### Searching among crystals that contain germanium for a chosen volume per atom

This section asks which of 10 crystals that contain germanium reaches a volume per atom of 25.484 Å³, to within 0.500 Å³. Candidates are calculated one by one with rVV10 in VASP. The table below gives the known mean atomic mass for every candidate.

```
candidate	structure	mean atomic mass (u)
GeSe	NiAs type	75.80
GeSe	rock salt	75.80
GeSb2Te3Se	R3m	111.13
GeSnSe2S2	P3m1	68.90
Ge2Te5SeC	P3m1	97.14
GeBi2Sb2S7	P3m1	79.88
Ti2TaSi4Ge2	C222	59.36
GeSb2Se4	R3m	90.29
GeSe	wurtzite	75.80
GeSnO2	Cmc2_1	55.83
```

The choice of candidates rests on earlier results for crystals that contain germanium. In these, the volume per atom is mostly larger where the mean atomic mass is higher.

Beginning with Ti2TaSi4Ge2, the calculated volume per atom is 15.262 Å³. A result that is too low calls for a higher mean atomic mass. The candidate GeSb2Se4 has 90.29 u. It yields 27.334 Å³. Line through the last two results: mean atomic mass ≈ 85.55 u. Nearest candidate left is GeBi2Sb2S7 at 79.88 u. It gives 25.152 Å³. This crystal is therefore the one that was sought.